Which of 8 crystals of space group Pm that contain tellurium has a formation energy of −0.1536 eV/atom, within 0.0300 eV/atom? We calculate the formation energy one candidate at a time with MACE-MPA-0 in MACE 0.3.16.

Each candidate's mean nearest-neighbour distance, taken from earlier calculations, is listed in the table.

```
candidate,mean nearest-neighbour distance (Å)
Mg4TeSe2S,2.5701
Sn2BiSb3Te8,3.0454
Ge4Bi3SbTe10,2.8697
Mg2ZnCdTe4,2.7660
Ga4Te2SeS,2.4863
In4Te2SeS,2.7248
Al4Te2SeS,2.4849
Mg5Cd2Hg3TeSeS8,2.5361
```

Earlier results for crystals of space group Pm that contain tellurium show that a larger mean nearest-neighbour distance mostly goes with a higher formation energy, which guides the choice.

We start with Mg4TeSe2S, whose formation energy comes out as −1.1829 eV/atom. The value is too low. Sn2BiSb3Te8, with a larger mean nearest-neighbour distance (3.0454 Å), gives −0.1028 eV/atom. Too high. A smaller mean nearest-neighbour distance is needed, so Ge4Bi3SbTe10 (mean nearest-neighbour distance 2.8697 Å) is calculated, giving −0.1335 eV/atom. This crystal fulfils the requirement, and the search is complete after three runs.